Crystals of space group I-4: a search by band gap

Which of these 13 crystals of space group I-4 has a band gap of 3.44 eV, within 0.10 eV? We calculate the band gap for one candidate at a time, using HSEsol in VASP. The crystal structures themselves come from an earlier relaxation with PBEsol, a separate method.

The table below lists the mean atomic mass of each candidate, which we already know.

| candidate | mean atomic mass (u) |
|---|---|
| In2CdTe4 | 121.78 |
| Cu2ZnSnS4 | 54.93 |
| Ga2CdTe4 | 108.89 |
| LiSiBO4 | 15.69 |
| ZnCu2GeSe4 | 72.62 |
| LuV2BiO8 | 51.15 |
| ZnGaInTe4 | 108.62 |
| GaInCu2S4 | 54.98 |
| Al2CdS4 | 42.09 |
| GeSnTe4 | 116.96 |
| Cd2GeSnP4 | 67.51 |
| YV2InO8 | 36.13 |
| Cu2SnPbTe4 | 120.43 |

We can use a trend seen in earlier results for crystals of space group I-4. Those with a higher mean atomic mass mostly have a smaller band gap, which tells us where to look.

First we calculate Cu2SnPbTe4 and get a band gap of 0.00 eV.

We are below the target, which points to a lower mean atomic mass. The next candidate is Cd2GeSnP4, with a mean atomic mass of 67.51 u, and it gives 1.42 eV.

That is too low, so next we try a crystal with a lower mean atomic mass: YV2InO8, whose mean atomic mass is 36.13 u. It gives 3.45 eV.

That is the crystal we wanted. The search ends here.